Using LDA in CP2K, we search for the pressure that brings the band gap of Ga2AsP (R3m) to 1.03 eV, accepting any result within 0.01 eV. Only the settings 0, 0.5, 1, 1.5 and 2 GPa are available for runs.

The first run, at 0.5 GPa, gives 0.96 eV. That is too low, and one run does not tell us which way to go, so we made a second run at 1 GPa. It gives 0.99 eV. Taking a straight line through the last two runs, we expect the target near 1.67 GPa. The run at 1.5 GPa, the nearest setting available, gives 1.03 eV. That meets the target of 1.03 eV within the tolerance, which ends the search after three runs.